Finding the biaxial strain in the (0001) plane at which GaAlP2 (R3m) reaches a target volume per atom

We seek the biaxial strain in the (0001) plane at which the volume per atom of GaAlP2 (R3m) reaches 22.284 Å³ within 0.060 Å³, using calculations with PBE in GPAW 26.7.0. The accessible settings are limited to 0, +1.2, +2.4 and +3.6 %.

At 0 %, the first run yields 21.120 Å³. The result is too low. It is known that stretching a crystal usually gives it more volume, which points to +2.4 %. The run at +2.4 % gives 21.899 Å³. A straight line through the last two runs reaches the target at about +3.6 %. The nearest available setting, +3.6 %, gives 22.299 Å³. This lies within tolerance, so the search stops after three runs.